The search covers 17 crystals of space group C2/m that contain tungsten for a density of states near the Fermi level of 0.445 states/eV per atom ± 0.010 states/eV per atom. Each candidate is calculated separately with PBEsol in Quantum ESPRESSO. For each candidate, the mean nearest-neighbour distance is available from earlier calculations. The values are as follows.

| candidate | mean nearest-neighbour distance (Å) |
|---|---|
| Hf2NbWC4 | 2.22 |
| Ta2W2Mo3 | 2.73 |
| W2MoSi6 | 2.59 |
| W5Mo2 | 2.72 |
| VWSi4 | 2.55 |
| Ta3W2C5 | 2.17 |
| Hf2TiWC4 | 2.20 |
| TiTa2CrW2 | 2.67 |
| Nb2WMo2 | 2.72 |
| WMo2Si2Ge4 | 2.62 |
| ZrTa2CrW2 | 2.70 |
| W2Mo5 | 2.71 |
| NbW6 | 2.72 |
| Hf2VWC4 | 2.17 |
| Hf2WMoN4 | 2.20 |
| TaW6 | 2.72 |
| Hf2TaWC4 | 2.22 |

Earlier results for crystals of space group C2/m that contain tungsten mostly pair a larger mean nearest-neighbour distance with a higher density of states near the Fermi level. The next candidate is chosen on that basis. W2MoSi6 is calculated first and gives 0.085 states/eV per atom. To raise the value, Ta2W2Mo3 (mean nearest-neighbour distance 2.73 Å, so larger) is tried: 0.436 states/eV per atom. That meets the target within the tolerance. This crystal is the one sought, and the search ends here.